Question: at what biaxial strain in the (0001) plane does the mean nearest-neighbour distance of Ti3C2 (R3m) reach 2.1057 Å, within 0.0009 Å? I answered this with GFN1-xTB calculations in tblite. There are no runs outside 0, +1, +2 and +3 %, so intermediate settings cannot be checked.

First run, at +3 %: 2.1251 Å. The last value is too high, and stretching a crystal usually moves its atoms apart. The next setting is therefore +2 %, with a result of 2.1188 Å.

A straight line through the last two runs hits the target at about −0.1 %. The nearest available setting is 0 %, which gives 2.1062 Å. The target was 2.1057 Å, and this result is within the tolerance, which ends the search.